# Selecting from crystals that contain bromine by Young's modulus

Among 12 crystals that contain bromine, the aim is a Young's modulus of 40.76 GPa within 1.00 GPa. Candidates are calculated one after another with PET-OMAD-S in UPET.

Earlier calculations give the following values of mean nearest-neighbour distance for the candidates.

\begin{tabular}{lrr}
\hline
candidate & structure & mean nearest-neighbour distance (Å) \\
\hline
Li4BrCl3 & Cmmm & 2.5562 \\
In2IBr & Cm & 3.0934 \\
CsPbBrCl2 & P4/mmm & 3.0663 \\
LuBi2BrO4 & P4/mmm & 2.3864 \\
Ag5IBrCl3 & Imm2 & 2.7347 \\
CsGeBr3 & R3m & 2.8497 \\
KSn2AsBr2 & P-6m2 & 3.0596 \\
CsRbTiI3Br3 & C2 & 2.8621 \\
K2IBr & P4/mmm & 3.3996 \\
CuAg3Br4 & Pm-3m & 2.7961 \\
Mg6AsP2Br3 & R32 & 2.6374 \\
Cu4I3Br & P-43m & 2.5007 \\
\hline
\end{tabular}

Among crystals that contain bromine, a larger mean nearest-neighbour distance has mostly gone with a lower Young's modulus in earlier results, and the search uses this as a guide.

For K2IBr, the first candidate, the result is 16.64 GPa. Too low. Moving to a smaller mean nearest-neighbour distance, the next choice is In2IBr (3.0934 Å), which yields 23.22 GPa. With the value below the target, CsRbTiI3Br3 is tried next for its smaller mean nearest-neighbour distance of 2.8621 Å. The result is 13.13 GPa. The result for CsRbTiI3Br3 moved away from the target, against the rule of thumb, so the mean nearest-neighbour distance is not all that counts. The search continues. For Li4BrCl3, chosen for its smaller mean nearest-neighbour distance of 2.5562 Å after a result that was too low, the calculation gives 53.13 GPa. The last two results, joined by a straight line, point to a mean nearest-neighbour distance of about 2.6508 Å. Taking Mg6AsP2Br3 (2.6374 Å), the closest remaining, gives 41.31 GPa. Since the result falls within the tolerance of the target, this crystal is the answer and the search ends.